Finding the biaxial strain in the (0001) plane that gives Si3Sn (P3m1) a wanted density

For Si3Sn (P3m1), the density is to be brought to 3.47 g/cm³, within 0.01 g/cm³, by choosing the biaxial strain in the (0001) plane. Calculations with PBE in Quantum ESPRESSO 7.5 at different settings settle the question. Calculations are available only at -1.6, -0.8, 0, +0.8 and +1.6 %, so the answer has to be chosen from among these settings.

The search opens with a run at -1.6 %, which gives 3.61 g/cm³. The result up to now is too high. It is known that stretching a crystal usually lowers its density, so the setting should be changed in that sense, and we therefore try -0.8 %, obtaining 3.56 g/cm³.

Drawing a straight line through the last two results, we expect the target near +0.64 %. We therefore run at +0.8 %, the closest available setting, and obtain 3.47 g/cm³. With this result inside the tolerance, the search is finished.